The maximum zone-centre vibration frequency of ZnSe (zinc blende) as a function of share of Zn replaced by Mg

The aim here is to find the share of Zn replaced by Mg that gives ZnSe (zinc blende) a maximum zone-centre vibration frequency of 297 cm⁻¹, within 2 cm⁻¹. I ran the calculations with PBEsol in VASP 6.6.1. Runs can be done at 0, 25, 50, 75 and 100 % and at no other setting.

The first run, at 50 %, gave 304 cm⁻¹. The value is too high, and one run alone does not show the direction. A second run at 100 % gave 315 cm⁻¹.

A linear estimate from the last two runs points to about 18 %. I used 25 %, the closest available setting, and it gave 298 cm⁻¹. Since this lies within the tolerance, no further runs were needed. The search took three runs in total.